# Worked problem: a target ionisation energy among films with (010) faces

Question: which of the 11 films with (010) faces reaches an ionisation energy of 7.446 eV, within 0.100 eV? It is answered by calculating one candidate at a time with PBEsol in Quantum ESPRESSO 7.5. The mean nearest-neighbour distance of each candidate is known from earlier calculations:

```
candidate         crystal structure    film  mean nearest-neighbour distance (Å)
MgZn2Cd2Te5(010)               Imm2   8.9 Å                                 2.67
Mg2CdO3(010)                   Immm   4.4 Å                                 2.15
Sr2ZnWO6(010)                P2_1/c   8.4 Å                                 1.98
Al2SiGeO7(010)                   Cm   7.8 Å                                 1.72
Al3SbAs2(010)                  Imm2  12.4 Å                                 2.49
GeSnO4(010)                    Cmmm  13.1 Å                                 1.93
Li2TiO3(010)                   Immm   7.9 Å                                 1.93
Ta3N5(010)                     Cmcm  10.2 Å                                 1.95
Sr2Si(010)                     Pnma  10.2 Å                                 3.08
CuAsS(010)                     Pnma   3.8 Å                                 2.20
CaAl2O4(010)                 P2_1/m   3.8 Å                                 1.92
```

Earlier results for films with (010) faces show that those with a larger mean nearest-neighbour distance mostly have a lower ionisation energy. This guides the choice of the next candidate. First comes MgZn2Cd2Te5(010). Its ionisation energy is 5.312 eV. To bring the value up, Sr2ZnWO6(010) is taken next, since its mean nearest-neighbour distance is smaller (1.98 Å). The result is 5.859 eV. That is too low, so a crystal with a smaller mean nearest-neighbour distance comes next: Al2SiGeO7(010), with a mean nearest-neighbour distance of 1.72 Å. It gives 7.413 eV. Since this result meets the target within the tolerance, this crystal is the answer.